The task is to find, among 14 crystals of space group Cmme, a crystal with a mean nearest-neighbour distance of 2.5638 Å, within 0.0200 Å. We calculate the mean nearest-neighbour distance for one candidate after another, with r2SCAN in VASP 6.6.1.

The following table shows the mean atomic mass for all candidates, taken as known.

```
candidate  mean atomic mass (u)
AlW                       105.4
Mg3SbAs                    53.9
HgSnSe                    132.8
TiAuPd                    117.1
Al2CuRu                    54.6
TaW                       182.4
Fe2Ni                      56.8
Zn3AsP                     60.4
NbMo                       94.4
InAu3BiSb                 172.7
TiWSi4                     57.3
HfCoPdSi2                  80.0
TiMo                       71.9
Sc2GeS4                    41.5
```

Earlier results for crystals of space group Cmme show that those with a higher mean atomic mass mostly have a larger mean nearest-neighbour distance. We use this to guide the choice of candidates. The first candidate is AlW, and its mean nearest-neighbour distance comes out as 2.6730 Å. That lies above the target, so we look for a lower mean atomic mass. The choice is TiMo, whose mean atomic mass is 71.9 u, and the result is 2.6714 Å. Since the value is too high, the next candidate should have a lower mean atomic mass. We take Mg3SbAs, with 53.9 u, which gives 2.7096 Å. This result for Mg3SbAs lies further from the target, which the rule of thumb did not predict. So the mean atomic mass is only part of the picture, and we carry on. We are above the target, and a crystal with a lower mean atomic mass comes next: Sc2GeS4, at 41.5 u. Its result is 2.5755 Å. This crystal is the one we were looking for, so the search ends here.